To find the share of In replaced by Ga at which the lattice parameter c of Y2Sc2In3N7 (Imm2) comes to 22.00 Å within 0.06 Å, we ran PBEsol calculations in the unnamed code. Calculations could be set up at 0, 33.3, 66.7 and 100 % and at no other settings.

At 66.7 %, the first calculation gave 22.19 Å. The value was above the target. Since the direction was not yet known, we tried 0 % next and got 22.81 Å. A linear estimate from the last two runs gave about 87 %. At 100 %, the nearest available setting, the result was 21.89 Å. We found no setting that hit 22.00 Å within the tolerance. The neighbouring settings 66.7 % and 100 % fell on either side of it, and the closer result came from 100 %, at 21.89 Å. A straight line through both results crossed the target near 88 %.